The formation energy across crystals that contain tungsten and how to hit a target

The aim here is to find, among 13 crystals that contain tungsten, one with a formation energy of −0.440 eV/atom to within 0.050 eV/atom. Each candidate is calculated in turn using PBE in VASP 6.6.1.

The volume per atom of every candidate is already known from earlier calculations. The table below collects these values.

\begin{tabular}{lrr}
\hline
candidate & structure & volume per atom (Å³) \\
\hline
TaW3 & P2/m & 16.57 \\
AlWCO & P3m1 & 11.88 \\
W5Mo3 & P2 & 16.04 \\
ZrHfWN3 & Imm2 & 11.36 \\
W2Si3 & Fmmm & 14.76 \\
TaW2 & Fmmm & 16.73 \\
Ta3WSi2 & C2 & 15.86 \\
TiV2WO8 & P2/m & 10.66 \\
ZrWN & P4/nmm & 14.58 \\
CrWP2 & P3m1 & 13.53 \\
TaWC2 & P-3m1 & 11.16 \\
TaWCO & P3m1 & 12.88 \\
V5WN6 & C2/m & 8.98 \\
\hline
\end{tabular}

For crystals that contain tungsten, a larger volume per atom has mostly gone along with a higher formation energy in earlier results. That trend guides which candidate to try. First up is ZrWN, which gives −0.167 eV/atom. Too high, so a smaller volume per atom is called for. The next choice is CrWP2, at 13.53 Å³, and it yields −0.449 eV/atom. It therefore matches the target of −0.440 eV/atom, and the search is complete.